Here the share of Ga replaced by In is varied until the lattice parameter c of Sc3Al3Ga5BN12 (P31m) lies within 0.02 Å of 10.62 Å. Every run uses r2SCAN+D3(BJ)-ATM and the unnamed program. The settings at which a run can be made are 0, 40, 60, 80 and 100 %, and none besides.

Starting at 80 %, the result is 10.58 Å.

This is too low, and a single run cannot tell us which way to go, so a second run is made at 40 %. It gives 10.41 Å.

This was a step in the wrong direction. A run at 100 %, on the other side, returns 10.68 Å.

The neighbouring settings 80 % and 100 % give results on either side of the target of 10.62 Å, and neither is within the tolerance. Of the two, 80 % comes closer, with 10.58 Å. If the result varied linearly between them, the target would be reached at about 88 %.

The runs described above are listed in the table below, in the order in which they were carried out.

```
share replaced (%)  c (Å)
80                  10.58
40                  10.41
100                 10.68
```